Which thickness of a film with (100) faces gives Cd2SiSnP4 (I-4) a band gap of 1.66 eV, within 0.01 eV? We address this with HISS calculations in the unnamed plane-wave code. The geometries come from an earlier relaxation with HSE06. Calculations are available only at 5.8, 8.6, 11.5 and 14.4 Å.

At 5.8 Å, the first calculation yields 1.64 eV.

A value that is too low results from the first, extreme setting. Only the settings on one side stay in play. 11.5 Å follows and gives 1.71 eV.

The results at 5.8 Å and 11.5 Å bracket the target. The next run uses 8.6 Å, between the two. This yields 1.66 eV.

It matches 1.66 eV within the tolerance. The search ends after three runs.

The full sequence of runs is summarized below.

| thickness (Å) | band gap (eV) |
|---|---|
| 5.8 | 1.64 |
| 11.5 | 1.71 |
| 8.6 | 1.66 |